The aim is to find the biaxial strain in the (0001) plane at which the density of Si7Ge (R3) equals 2.953 g/cm³, within a tolerance of 0.005 g/cm³. The calculations use PBEsol in the unnamed code. The set of settings at which calculations were possible is limited to 0, +0.8, +1.6 and +2.4 %.

A first run is made at +0.8 %, giving 3.022 g/cm³. The search has so far produced a value that is too high. As stretching a crystal usually lowers its density, the next run is made at +1.6 %, which returns 2.988 g/cm³. A straight line through the last two results reaches the target at about +2.42 %. The nearest available setting is +2.4 %, which gives 2.956 g/cm³. Since this agrees with the target of 2.953 g/cm³ to within the tolerance, the search concludes after three runs.

For reference, the table below lists every run discussed so far, arranged in the order of execution.

```
strain (%)  density (g/cm³)
0.8                   3.022
1.6                   2.988
2.4                   2.956
```